Among 16 crystals that contain tungsten, one with a Debye temperature of 451.07 K, within 10.00 K, was sought. The Debye temperature was calculated for one candidate at a time with UPET at the PET-MAD-S 1.6 level. Known values of the mean atomic mass for the candidates are listed as follows.

```
candidate    structure  mean atomic mass (u)
W2MoS9            Cmmm                  62.7
W3MoSi8           P2/m                  72.7
W3MoO12         P4/mmm                  52.5
ZrWN            P4/nmm                  96.4
TaWMoC2            R3m                  97.0
TaNbW2Si8          P-1                  72.2
HfTiWMoSi4        Pmm2                  77.3
W2Mo2Si5Ge3         Pm                  76.5
Ti3WN4           P-3m1                  47.9
Ba2MgWSe6        Fm-3m                  95.7
ReW7             P-4m2                 184.1
HfNb2WN4         P-6m2                  75.5
Zr3WMo2N6         P3m1                  61.1
WMoSiC            P3m1                  80.0
TaW2N3           P-6m2                  98.4
TiTaVWC2            Pm                  81.3
```

Since, for crystals that contain tungsten, a higher mean atomic mass has mostly been accompanied by a lower Debye temperature in earlier results, candidates are chosen with this in view. The first candidate was W3MoSi8, for which a Debye temperature of 606.07 K was obtained. Since the last result was too high, a candidate with a higher mean atomic mass was taken. For TaW2N3 (98.4 u), 427.80 K was obtained. Drawing a straight line through the previous two results pointed to a mean atomic mass of about 95.0 u. Among those left, Ba2MgWSe6 (95.7 u) was closest. Its result was 228.30 K. Contrary to the rule of thumb, the result for Ba2MgWSe6 departed from the target. The mean atomic mass alone is thus insufficient as a guide, and the search was continued. A result below the target was obtained, so HfNb2WN4 was selected, having a lower mean atomic mass of 75.5 u. The calculation gave 556.87 K. A linear estimate from the last two results placed the target at a mean atomic mass of about 82.0 u. The nearest candidate left was TiTaVWC2 (81.3 u), which gave 449.24 K. This crystal is therefore the one that was sought, and the search is ended.